My question here is simple: what strain along [0001] under uniaxial stress brings the static permittivity of Ag3AuS2 (R32) to 15.4, give or take 0.1? To find out, I ran LDA calculations in VASP. The settings available to me were limited to -0.8, 0, +0.8 and +1.6 %.

My first run, at 0 %, gives 14.8. That is too low, and one run does not tell me which way to go, so I tried +1.6 % next. It gives 13.7. Fitting a straight line to the last two runs points to about -0.87 %. The nearest setting, -0.8 %, gives 15.4. This falls within the tolerance, and I stopped there.